To find the biaxial strain in the (0001) plane at which HfSnS4 (P3m1) attains an effective electron mass of 0.506 mₑ, within 0.006 mₑ, we performed a series of PBE+D3(BJ) calculations with GPAW. Since runs are possible only at -2, -1, 0, +1 and +2 %, the answer is restricted to these values.

Starting at 0 %, we obtain 0.552 mₑ. Being too high, this result called for a second run to establish the direction of change. At +1 %, we obtain 0.575 mₑ. A straight line through the last two results reaches the target at about -2.0 %. The nearest available setting is -2 %, which gives 0.495 mₑ. Since the target falls between the values obtained at -2 % and 0 %, we chose -1 %, which lies between them, and obtained 0.525 mₑ. No available setting reached the target of 0.506 mₑ within the tolerance. Although it lies between the results for the adjacent settings -2 % and -1 %, both miss it, with -2 % coming closest at 0.495 mₑ. A straight line between the two results would reach the target at about -1.6 %.

The table below lists all of the runs described above in the order in which they were performed.

```
strain (%)  electron mass (mₑ)
0                        0.552
1                        0.575
-2                       0.495
-1                       0.525
```